I want to find the biaxial strain in the (001) plane at which the band gap of ZnS (zinc blende) reaches 2.583 eV, within 0.010 eV, using r2SCAN+D3(BJ) calculations in VASP 6.6.1. I can only run the calculations at 0, +0.8, +1.6 and +2.4 %.

Run 1 at 0 %: 2.785 eV. My starting point was already at the end of the range, and the result there was too high. That leaves only one direction to go, so the next run was +1.6 %, which gave 2.645 eV. By a straight line through the last two results, the target lies at about +2.31 %. I ran the nearest setting, +2.4 %, and got 2.580 eV. That meets the target: +2.4 % gives 2.580 eV, after three runs in total.

Here are all the runs described above, in the order I made them.

```
strain (%)  band gap (eV)
0                   2.785
1.6                 2.645
2.4                 2.580
```